For AlCo (CsCl type), we look for the pressure at which the density comes to 6.467 g/cm³, allowing 0.030 g/cm³ either way. We use revPBE in SIESTA 5.4.2 for each calculation. One practical point before we go on: calculations can be done only at 0, 5, 10, 15 and 20 GPa.

The calculation at 5 GPa comes first and gives 6.216 g/cm³. The value so far is too low. Since pressure raises the density, the next run uses 10 GPa, and it gives 6.378 g/cm³. Following a straight line through the last two runs, the target should be at about 12.7 GPa. So we try 15 GPa, the nearest available setting, and get 6.525 g/cm³. Between 10 GPa and 15 GPa there are no other settings to try, and the target of 6.467 g/cm³ falls between their results. Neither result is within the tolerance, though. The best we have is 15 GPa, at 6.525 g/cm³. A straight-line estimate puts the target at about 13.0 GPa.